Finding the strain along [100] under uniaxial stress that gives W3MoO12 (P4/mmm) the wanted volume per atom

The question here is what strain along [100] under uniaxial stress brings the volume per atom of W3MoO12 (P4/mmm) to 13.292 Å³, to within 0.020 Å³. Calculations with PET-MAD-S 1.6 in UPET 0.3.1 answer it. Calculations were possible at -3, -2, -1 and 0 %, and at no other settings.

Starting point -1 %, result 13.541 Å³.
Stretching a crystal usually gives it more volume. Given that the value is too high, -3 % is the sensible next setting, and it gives 13.305 Å³.
That meets the target of 13.292 Å³ within the tolerance. The search is finished.